## Sulfur vacancies and their defect formation energies: finding a match

So here's the problem: of 12 sulfur vacancies, which one has a defect formation energy of 1.576 eV, to within 0.100 eV? We'll compute the defect formation energy one candidate at a time, with rev-vdW-DF2 in VASP. Each candidate's maximum shift of a host atom is already known from earlier calculations, and the table shows them.

| candidate | crystal structure | defect | max. shift of a host atom (Å) |
|---|---|---|---|
| ZrSnSeS3 | P3m1 | S vacancy (site 2 of 3), cell of 23 atoms | 0.706 |
| Hf3SeS5 | P3m1 | S vacancy (site 2 of 5), cell of 35 atoms | 0.063 |
| Pt2Se3S | P3m1 | S vacancy, cell of 23 atoms | 0.183 |
| VWS4 | P-6m2 | S vacancy (next to 3 W), cell of 23 atoms | 0.048 |
| CdPbSeS | R3m | S vacancy, cell of 27 atoms | 0.185 |
| HfTiS4 | P-3m1 | S vacancy (next to 3 Hf), cell of 23 atoms | 0.044 |
| WSnSe2S2 | P3m1 | S vacancy (next to 3 W), cell of 23 atoms | 0.178 |
| PtSnSe2S2 | P3m1 | S vacancy (next to 3 Sn), cell of 23 atoms | 0.603 |
| TiMoSe2S2 | P3m1 | S vacancy (next to 3 Ti), cell of 23 atoms | 0.645 |
| Ge3SnS4 | Pm | S vacancy (site 2 of 4), cell of 31 atoms | 0.433 |
| TiMo3S8 | P-6m2 | S vacancy (site 4 of 4), cell of 35 atoms | 0.082 |
| NbW2MoS8 | Pmm2 | S vacancy (site 3 of 4), cell of 23 atoms | 0.072 |

We can lean on what is known for sulfur vacancies. There, those with a larger maximum shift of a host atom have mostly shown a lower defect formation energy, and this guides the choice.

We start with the S vacancy in NbW2MoS8, and its defect formation energy comes out at 2.893 eV.

Too high. We go to a larger maximum shift of a host atom and take the S vacancy in Ge3SnS4, whose maximum shift of a host atom is 0.433 Å. That gives 2.487 eV.

The value is above the target, so we move to the S vacancy in TiMoSe2S2, with its larger maximum shift of a host atom of 0.645 Å. It gives 2.125 eV.

We're over the target, so the next candidate should have a larger maximum shift of a host atom. The S vacancy in ZrSnSeS3 has 0.706 Å, and it comes out at 1.638 eV.

This is close enough to the target of 1.576 eV, so the search can stop with this crystal.